The question here is at which biaxial strain in the (0001) plane the mean nearest-neighbour distance of GaInSbP (P3m1) reaches 2.465 Å, to within 0.002 Å. We answer it with LDA calculations in CP2K. Any answer must be taken from the settings that can actually be run, which are -2.4, -1.2, 0, +1.2 and +2.4 %.

A first calculation at +2.4 % yields 2.489 Å. The current value is too high. It is known that stretching a crystal usually moves its atoms apart, so +1.2 % is the sensible next step. The run at +1.2 % gives 2.477 Å. From a straight line through the last two runs, the target should lie near 0.0 %. A run at 0 %, the nearest setting on offer, gives 2.465 Å. That is close enough to the target of 2.465 Å, and the search stops after three runs.